## Biaxial strain in the (0001) plane as a handle on the volume per atom of NaLiNb2O6 (R3)

Using MACE-MPA-0 in MACE, we vary the biaxial strain in the (0001) plane for NaLiNb2O6 (R3) until its volume per atom comes to 12.18 Å³, within 0.01 Å³. We can run the calculations at 0, +0.5, +1 and +1.5 %, and at no other settings.

Starting at +0.5 %, we get 12.08 Å³. The current result is too low. We know that stretching a crystal usually gives it more volume, so we move to +1.5 %, and the value there is 12.26 Å³. A linear estimate from the last two runs puts the target near +1.06 %. We run at +1 %, the closest setting available, and get 12.17 Å³. This result is close enough to 12.18 Å³, so we stop here.